We search for the biaxial strain in the (001) plane at which the band gap of Si3GeO8 (Cmmm) reaches 3.91 eV within 0.02 eV, computing each run with PBE in GPAW 26.7.0. The crystal structures stem from an earlier relaxation with PBEsol. We restrict the calculations to the settings -1.6, -0.8, 0, +0.8 and +1.6 %, since the setup admits no others.

The first run, at +1.6 %, gives 3.72 eV.

The first run uses the outermost setting and returns a value that is too low, so every remaining candidate lies on one side of it. The next run uses +0.8 % and gives 3.81 eV.

Drawing a straight line through the last two results, we expect the target at about -0.09 %. The run at 0 %, the nearest setting, yields 3.90 eV.

This lies within the tolerance, and the search ends after three runs.